# Finding the share of In replaced by La at which ScIn3O6 (R3) reaches a target formation energy

We sought the share of In replaced by La at which the formation energy of ScIn3O6 (R3) reaches -2.1148 eV/atom, within 0.0700 eV/atom, using SevenNet-0 calculations in SevenNet 0.13.0. Runs can be carried out only at 0, 33.3, 66.7 and 100 %, with no intermediate settings.

We began at 100 %, which yields -3.4536 eV/atom. With the first run placed at one end of the range of settings and its result too low, all remaining candidates lie on a single side. Among them, 66.7 % comes next, and it gives -3.0460 eV/atom. This moves toward the target without reaching it, and the next run, further on at 33.3 %, yields -2.5351 eV/atom. A straight line through the last two runs reaches the target at about 6 %. The nearest available setting is 0 %, which gives -2.0740 eV/atom. With this result inside the tolerance, the search stops, having taken four runs in total.